We have been determining, by calculation with PBE in Quantum ESPRESSO 7.5, which pressure gives AlGa2P2N (Imm2) a volume per atom of 16.3 Å³ to within 0.1 Å³. The set of settings we were able to run comprises 0, 5, 10 and 20 GPa and nothing else.

At 0 GPa, the first calculation returned 17.2 Å³. Since pressure lowers the volume per atom, and the value found so far was too high, the search shifted to 5 GPa, where the result was 16.4 Å³. This lies within the tolerance, so the search ended here after two runs.